Which of the sheets that contain sulfur has the wanted work function?

This section looks for a crystal among 10 sheets that contain sulfur whose work function is 6.49 eV, give or take 0.06 eV. Candidates are calculated one by one with LDA in CP2K. From earlier calculations, we have the following values of mean nearest-neighbour distance for the candidates.

```
candidate          form  mean nearest-neighbour distance (Å)
Cr3S4      single layer                               2.3268
TiS2           4 layers                               2.3817
ZrTiSn2S8  single layer                               2.4422
Ti3Se4S2   single layer                               2.4322
ZrSnS4         3 layers                               2.5300
MnPS3      single layer                               2.1247
MnS2       single layer                               2.2811
VSbS4      single layer                               2.3743
CoMoSe2S2      2 layers                               2.3019
MoSnS4         2 layers                               2.4209
```

Looking at earlier results for sheets that contain sulfur, a larger mean nearest-neighbour distance usually comes with a larger work function. The search makes use of this.

First up is TiS2, which gives 5.94 eV.

The value falls short, so we move to ZrSnS4, with a larger mean nearest-neighbour distance of 2.5300 Å, and obtain 6.46 eV.

So this crystal is the one sought, found in two runs.